### SiO2 (rutile): share of Si replaced by Hf required for a target density

Question: at which share of Si replaced by Hf does the density of SiO2 (rutile) reach 7.56 g/cm³, within 0.30 g/cm³? Answered by calculations with PBEsol in VASP. Runs can be set up at 0, 25, 50, 75 and 100 %. Intermediate settings are not possible.

Initial setting 25 %. Result: 5.98 g/cm³.

Result too low, direction unknown from one point. Run at 50 % gives 7.39 g/cm³.

The target was 7.56 g/cm³, and this result is within tolerance. Done.